The task is to find, among 13 crystals that contain tin, one with an effective electron mass of 0.520 mₑ within 0.020 mₑ. The effective electron mass is calculated with GLLB-SC in GPAW, candidate by candidate. Relaxation of the structures was done earlier, with PBE.

The band gap of each candidate is known from earlier calculations:

```json
[
  {"candidate": "SnPbCl4 (R-3m)", "band gap (eV)": 5.080},
  {"candidate": "Ge5SnN8 (F-43m)", "band gap (eV)": 2.343},
  {"candidate": "ZnSnH6 (Imma)", "band gap (eV)": 1.093},
  {"candidate": "Si4SnC5 (Cm)", "band gap (eV)": 2.063},
  {"candidate": "Cs2SnCl6 (Fm-3m)", "band gap (eV)": 5.035},
  {"candidate": "ZnSnAsP (Cc)", "band gap (eV)": 0.636},
  {"candidate": "SnPbO3 (cubic perovskite)", "band gap (eV)": 3.182},
  {"candidate": "SiSn3C4 (P-43m)", "band gap (eV)": 2.364},
  {"candidate": "Mg2SiSnP4 (I-4)", "band gap (eV)": 2.762},
  {"candidate": "Mg2GeSnN4 (Pc)", "band gap (eV)": 3.252},
  {"candidate": "SiGe3Sn2N8 (Pm)", "band gap (eV)": 2.517},
  {"candidate": "Ge3Sn3N8 (P-6)", "band gap (eV)": 1.679},
  {"candidate": "HfSn3O8 (Pmmm)", "band gap (eV)": 3.463}
]
```

For crystals that contain tin, earlier results link a larger band gap mostly to a larger effective electron mass. The next candidate is chosen accordingly.

SnPbCl4 comes first and gives 0.563 mₑ.

The result is above the target, so the next candidate has a smaller band gap. Cs2SnCl6, at 5.035 eV, gives 0.859 mₑ.

The result for Cs2SnCl6 moved away from the target, against the rule of thumb, so band gap is not all that counts. The search continues. Since the value is too high, we pick Mg2SiSnP4, whose band gap is smaller at 2.762 eV. The result is 0.510 mₑ.

The target of 0.520 mₑ is met, and the search ends with this crystal.